The aim is a band gap of 2.2 eV (within 0.1 eV) among 9 crystals of space group P31m. r2SCAN+D3(BJ)-ATM calculations in the unnamed code treat one candidate at a time. For each candidate, the formation energy from earlier calculations is shown below.

```
candidate      formation energy (eV/atom)
Sc3Al3In5BN12                      -0.893
ScIn5N6                            -0.430
GaIn5N6                            -0.213
Zr2TiZn3N6                         -1.116
MgZn3Cd2O6                         -1.671
In5BN6                             -0.162
Sc3Al3Ga5BN12                      -1.144
MgZn2Si3N6                         -0.796
GeSn2Se3S3                         -0.399
```

Among crystals of space group P31m, a higher formation energy has mostly gone with a smaller band gap in earlier results. The choice of candidates follows this trend. The calculation for ScIn5N6 comes first and returns 1.0 eV. Next is Sc3Al3Ga5BN12, whose formation energy of -1.144 eV/atom is lower. Its result is 2.8 eV. Linear estimation from the latest pair suggests a formation energy near -0.906 eV/atom, so Sc3Al3In5BN12 (-0.893 eV/atom) is next, yielding 1.4 eV. Following a straight line through the last two results points to a formation energy of roughly -1.036 eV/atom. The nearest candidate, Zr2TiZn3N6 with -1.116 eV/atom, gives 2.0 eV. The search concluded without a match. Based on the results obtained and the rule guiding the selection, the desired crystal should have a formation energy between -1.144 eV/atom and -1.116 eV/atom, yet none of the remaining untried candidates falls within this range. The closest computed value, 2.0 eV, was found for Zr2TiZn3N6.